# Strain along [001] under uniaxial stress required for a target volume per atom in Ga3P2N (Cmc2_1)

This memo describes a search for the strain along [001] under uniaxial stress at which Ga3P2N (Cmc2_1) has a volume per atom of 17.396 Å³, within 0.010 Å³. Each run is a calculation with MACE-MPA-0 in MACE 0.3.16. The available settings are limited to 0, +0.8, +1.6 and +2.4 %, and no runs are possible between or beyond them.

A first run at +1.6 % gives 17.499 Å³.

So far the result is too high. It is known that stretching a crystal usually gives it more volume, and this points to 0 % as the next setting. That run gives 17.304 Å³.

From the last two runs, a linear estimate places the target near +0.75 %. The run at +0.8 %, the nearest available setting, gives 17.402 Å³.

That result is close enough to 17.396 Å³, and the search stops.